Calculations with LAK in VASP are used to find which of 11 crystals of space group I-4m2 has a density of 6.96 g/cm³ to within 0.20 g/cm³, treating one candidate at a time.

The candidates are listed below together with their mean atomic mass, which is known in advance.

| candidate | mean atomic mass (u) |
|---|---|
| CdHg4Te5 | 155.3 |
| Si5Sn | 43.2 |
| Ga2BP3 | 40.5 |
| MnPdSb | 94.4 |
| Al5As4P | 46.6 |
| Hg5SeS4 | 121.0 |
| Al2In3P5 | 55.3 |
| ZrHfS4 | 66.3 |
| MgScSe2I | 70.8 |
| Hf2WSiO8 | 58.1 |
| In2CuPSe2 | 80.4 |

Earlier results for crystals of space group I-4m2 show that those with a higher mean atomic mass mostly have a higher density. This guides the choice of candidates. The search starts with Si5Sn, for which the calculation gives 3.15 g/cm³. As the value is too low, a candidate with a higher mean atomic mass is selected, namely Hg5SeS4, with 121.0 u. Its result is 7.08 g/cm³. This satisfies the tolerance, so the crystal is the one sought. The search required two runs in total.